Which of 11 crystals that contain strontium has a formation energy of -0.695 eV/atom, within 0.100 eV/atom? I calculate the formation energy with PBE in VASP, one candidate at a time.

For each candidate, the mean nearest-neighbour distance is known from earlier calculations and is given here.

```
candidate,structure,mean nearest-neighbour distance (Å)
SrPbO3,Imma,2.265
BaSrHfTiO6,Pmm2,2.128
Sr3Zr2O7,I4/mmm,2.214
Sr3Fe2CuO6,P4/mmm,2.131
Sr2HfTiO6,I4/m,2.123
Sr2Zr2TeSe5,Amm2,2.811
Ba3Sr3Pb2SO,I-42m,2.950
Sr2TaInN4,C2/m,2.292
Sr2LaTaO6,P4/mmm,2.264
Sr2Zr2GaIr4,C2/m,2.708
SrPdPt,Imma,2.942
```

Earlier results for crystals that contain strontium show that those with a larger mean nearest-neighbour distance mostly have a higher formation energy. I use this to guide my choice.

I start with Sr2LaTaO6, whose formation energy comes out as -2.768 eV/atom. The result lies below the target. Next I take SrPdPt, with a larger mean nearest-neighbour distance of 2.942 Å, and obtain -0.746 eV/atom. This crystal meets the requirement, so no further candidates need to be checked.